## Finding a crystal with a given band gap among films that contain lanthanum

This study searches among 9 films that contain lanthanum for one with a band gap of 3.64 eV, to within 0.10 eV, calculating candidates one by one with PBEsol in the unnamed code. The mean nearest-neighbour distance of each candidate is already known from earlier calculations and is listed in the table below.

| candidate | crystal structure | film | mean nearest-neighbour distance (Å) |
|---|---|---|---|
| LaOF(0001) | R-3m | 6.7 Å | 2.41 |
| LaBiO4(001) | C2/c | 4.1 Å | 2.15 |
| LaCeAsN(11-20) | – | 8 Å, La at the surface | 2.46 |
| La3Lu2Pt10Si5Ge5(010) | – | 11 Å, Lu at the surface | 2.56 |
| LaScO3(100) | Pnma | 11.5 Å | 2.11 |
| LaSO(110) | Cmce | 10.7 Å | 2.21 |
| LaSi(010) | Pnma | 4.0 Å | 2.67 |
| AcLaSc2(111) | – | 9 Å, Sc at the surface | 3.38 |
| LaLuY2O6(11-20) | P3m1 | 5.5 Å | 2.17 |

Previous work on films that contain lanthanum indicates that a larger mean nearest-neighbour distance usually accompanies a smaller band gap. This relation helps decide which candidate to try next.

We begin with LaSO(110), for which the calculation gives 1.72 eV. To raise the value toward the target, we move to a smaller mean nearest-neighbour distance with LaScO3(100), whose mean nearest-neighbour distance is 2.11 Å. Its result is 3.61 eV. That value is close enough to the target of 3.64 eV, so this crystal is the one sought.